Which of these 16 films that contain gallium has an ionisation energy of 6.3 eV, within 0.1 eV? We calculate the ionisation energy one candidate at a time with PBE in VASP.

The table below collects the band gap of each candidate, taken from earlier calculations.

| candidate | crystal structure | film | band gap (eV) |
|---|---|---|---|
| Ga2SbP(100) | Pmn2_1 | 6.2 Å | 0.7 |
| AlGa3AsP3(010) | Cm | 5.9 Å | 0.5 |
| LiGaS2(110) | I-42d | 8.0 Å | 2.8 |
| AlGa2P3(11-20) | P3m1 | 9.7 Å | 1.0 |
| GaIn4As3P2(100) | Imm2 | 6.4 Å | 0.5 |
| Ga2AsN(11-20) | P3m1 | 3.6 Å | 2.0 |
| Al2Ga3SbAs4(010) | Imm2 | 8.3 Å | 0.8 |
| AlGa2Sb2As(11-20) | P3m1 | 8.6 Å | 0.8 |
| Ga5AsP4(11-20) | R3m | 7.9 Å | 1.2 |
| Ga3AlN4(11-20) | P3m1 | 6.4 Å | 1.9 |
| AlGa2SbAs2(11-20) | P3m1 | 8.3 Å | 0.9 |
| Al2Ga2PN3(110) | Fmm2 | 9.5 Å | 0.9 |
| Ga5Sb4As(100) | Imm2 | 8.7 Å | 0.6 |
| Ga2InN3(010) | Imm2 | 5.0 Å | 1.0 |
| Al5GaSb6(010) | Cm | 13.2 Å | 0.7 |
| ScGaO3(11-20) | R3c | 5.2 Å | 2.7 |

For films that contain gallium, past results suggest that a higher ionisation energy usually comes with a larger band gap. We pick candidates with that in mind. The first candidate is Ga5AsP4(11-20), and it gives 5.3 eV. To bring the value up to the target, we chose a crystal with a larger band gap, namely LiGaS2(110) at 2.8 eV. The result is 6.3 eV. This is the one we were looking for, found after two runs.